The aim is to find the pressure at which the minimum optical phonon frequency of CO2 (rutile) reaches 138.66 cm⁻¹, within 2.00 cm⁻¹. This is determined by calculations with r2SCAN+rVV10 in VASP. Runs can be carried out at 0, 1, 2 and 4 GPa only.

The search begins at 0 GPa, where the result is 116.06 cm⁻¹.

With the first run placed at the limit of the range and its value below the target, the choice of direction is fixed. The workflow proceeds to 2 GPa, for which the result is 138.88 cm⁻¹.

This value agrees with the target of 138.66 cm⁻¹ within the tolerance, so no further run is required.

Interpolation between the calculated points places the exact value of 138.66 cm⁻¹ at approximately 1.98 GPa.